# Searching crystals of three elements for a chosen longitudinal speed of sound

Among 14 crystals of three elements, we want one with a longitudinal speed of sound of 4.27 km/s, give or take 0.10 km/s. The calculations use PET-OMat-S in UPET and treat one candidate per run. We start from the volume per atom of the candidates, taken from earlier calculations and collected in the table below.

| candidate | volume per atom (Å³) |
|---|---|
| NbCo2Mo (Cmmm) | 13.533 |
| Sc5TiN6 (P-3m1) | 11.152 |
| Ti3MoSi2 (P-3m1) | 14.874 |
| MnCdO2 (Cm) | 15.575 |
| HfVGe2 (R-3m) | 17.776 |
| CuAg3Sn2 (Immm) | 19.959 |
| NbCo2Ru (Pmm2) | 13.072 |
| Lu2Pd2Sn (P4/mbm) | 21.090 |
| CoCuRu2 (Pmm2) | 12.701 |
| LaLuFe4 (F-43m) | 16.427 |
| Ni2AgIr3 (P3m1) | 13.977 |
| Zn3Hg2S5 (R3m) | 22.749 |
| TlCo3N (Pm-3m) | 11.772 |
| Hf3Ni4Si (Pm) | 15.013 |

Earlier results for crystals of three elements show that those with a larger volume per atom mostly have a lower longitudinal speed of sound. This guides which candidate to try next. The search begins with LaLuFe4, whose longitudinal speed of sound is 3.67 km/s. The result is below the target. We move to a crystal with a smaller volume per atom, Hf3Ni4Si at 15.013 Å³, and obtain 4.32 km/s. Since this matches 4.27 km/s within the tolerance, the search ends with this crystal.